Among 11 crystals of space group Cm I want to find one with a longitudinal speed of sound of 5.8 km/s, within 0.1 km/s. The longitudinal speed of sound is computed with PET-MAD-S 1.6 in UPET for one candidate after another.

The table below lists the volume per atom of every candidate, taken from earlier calculations.

| candidate | volume per atom (Å³) |
|---|---|
| Al2WSnO8 | 11.8 |
| VGaSb4S10 | 24.9 |
| Na2Bi2TeS3 | 26.1 |
| Ga5SbAs3P | 23.4 |
| CaMg2CdS4 | 25.3 |
| WMoAsP3 | 15.4 |
| Ga5AsP3N | 18.6 |
| Mg2Zn2TeSe3 | 26.0 |
| MgZnH3F | 9.9 |
| AlCdAgTe3 | 32.2 |
| Hf2Ti2SeS7 | 21.7 |

I rely on a pattern seen earlier for crystals of space group Cm: those with a larger volume per atom mostly show a lower longitudinal speed of sound.

Starting with Hf2Ti2SeS7, I get 4.2 km/s. The value falls short, so I look for a smaller volume per atom and pick WMoAsP3, at 15.4 Å³. Its result is 6.1 km/s. A straight line through the last two results puts the target at a volume per atom of about 16.4 Å³. Of the crystals left, Ga5AsP3N comes nearest, at 18.6 Å³, and it gives 5.8 km/s. The result lies within the tolerance of the target, which makes this the crystal I wanted.